Question: which of 13 crystals of three elements has a minimum direct gap of 0.83 eV, within 0.07 eV? The minimum direct gap is calculated one candidate at a time with PBE+D3(BJ) in VASP. From earlier calculations, the formation energy of each candidate is known:

| candidate | formation energy (eV/atom) |
|---|---|
| GaCuO2 (P6_3/mmc) | -1.3403 |
| Ga3SeS2 (C2/m) | -0.6589 |
| W4Se7S (P3m1) | -0.5989 |
| MgPb3I8 (P2/m) | -1.0320 |
| ZrHfS6 (Pm) | -1.3752 |
| NbSbCl8 (Cmmm) | -1.0308 |
| Mg4I5Br3 (Cm) | -1.4936 |
| W4SeS7 (Cm) | -0.8961 |
| GaTlS2 (P-6m2) | -0.4003 |
| CdSnO2 (Imma) | -1.0548 |
| GeAsSe (Pnna) | -0.1368 |
| InTeCl (P6_3mc) | -0.5815 |
| ZrSnO4 (P-3m1) | -2.3998 |

The choice of candidates follows a trend seen earlier for crystals of three elements. Those with a higher formation energy mostly have a smaller minimum direct gap.

The first candidate is W4SeS7. Its minimum direct gap comes out as 1.44 eV. Too high. InTeCl, whose formation energy is -0.5815 eV/atom, is higher in formation energy and gives 0.81 eV. The result is close enough to 0.83 eV, and the search ends with this crystal.